### Screening of films with (10-11) faces for a given ionisation energy

Among 13 films with (10-11) faces, we seek one with an ionisation energy of 4.02 eV within 0.10 eV. The calculations use r2SCAN as implemented in the unnamed plane-wave code, one candidate at a time.

Earlier calculations give the band gap of each candidate, as listed below.

| candidate | crystal structure | film | band gap (eV) |
|---|---|---|---|
| CoAs2O6(10-11) | P-31m | 9.1 Å | 1.5 |
| Li2Nb2SeO5(10-11) | – | 9 Å, Se at the surface | 2.5 |
| Zr2Ge4SO11(10-11) | – | 12 Å, S at the surface | 2.9 |
| TiNiO3(10-11) | R-3 | 8.4 Å | 1.6 |
| CaMg2Sb2(10-11) | P-3m1 | 17.7 Å | 1.2 |
| Ag6TeO6(10-11) | R-3 | 10.0 Å | 0.5 |
| SrMg2As2(10-11) | P-3m1 | 10.1 Å | 1.9 |
| SrTa2O6(10-11) | P-31m | 10.4 Å | 4.9 |
| ScInO3(10-11) | R-3 | 13.2 Å | 2.8 |
| Hf2CN4(10-11) | P-3m1 | 8.5 Å | 3.2 |
| LiNbO3(10-11) | – | 9 Å, O at the surface | 4.2 |
| ZrGe2O6(10-11) | – | 12 Å, O at the surface | 3.8 |
| TiFeO3(10-11) | R-3 | 8.3 Å | 0.2 |

Among films with (10-11) faces, those with a larger band gap mostly have a higher ionisation energy, according to earlier results. The search uses this trend.

ZrGe2O6(10-11) is calculated first. The result is 7.38 eV. The result is too high. We therefore pick a crystal with a smaller band gap: TiFeO3(10-11), at 0.2 eV. It gives 4.06 eV. With this result inside the tolerance, the search identifies this crystal and stops.